**Tuning the mean nearest-neighbour distance of TaWMoS6 (single layer) by biaxial strain in its plane**

I searched for the biaxial strain in its plane that gave TaWMoS6 (single layer) a mean nearest-neighbour distance of 2.4313 Å within 0.0010 Å, calculating each setting with r2SCAN in the unnamed plane-wave code. I was limited to runs at -1.2, 0, +1.2 and +2.4 %, so no intermediate settings were tried.

The first run, at 0 %, gave 2.4143 Å. With the result too low, I used the fact that stretching a crystal usually moves its atoms apart to pick the side of the next step. +2.4 % gave 2.4315 Å. With that run inside the tolerance, the search was complete after two runs.